Calculations with PBEsol, performed in VASP 6.6.1, are used to determine the shear strain between [11-20] and [0001] at which La4Zr3O12 (R-3) attains a minimum direct gap of 3.89 eV, within 0.01 eV. The admissible settings for a run are limited to 0, +1.5, +3 and +4.5 %.

The initial run is made at 0 % and gives 3.94 eV. At the limit of the range the value obtained was higher than required. The search therefore moves inward to +3 %, for which the calculation gives 3.89 eV. As this is within the tolerance of the target value, no further runs were made. The search required two runs.